## Search over share of Ni replaced by Pt for a chosen lattice parameter a in MnFeNi5Pd (Amm2)

Aim: find the share of Ni replaced by Pt at which MnFeNi5Pd (Amm2) has a lattice parameter a of 3.60 Å, within 0.02 Å. Calculations with PBE in VASP. The calculations can be done at 0, 40, 60, 80 and 100 % and at no other settings.

Run 1, at 100 %, gives 3.93 Å. The starting setting was the end of the available range, and its value was too high. The search can move in one direction only. Next: 80 %, giving 3.87 Å.

Right direction, too short a step. Run at 40 %: 3.67 Å. Still short of the target. Next run further on, at 0 %: 3.61 Å. Search complete after four runs: 0 %, with 3.61 Å.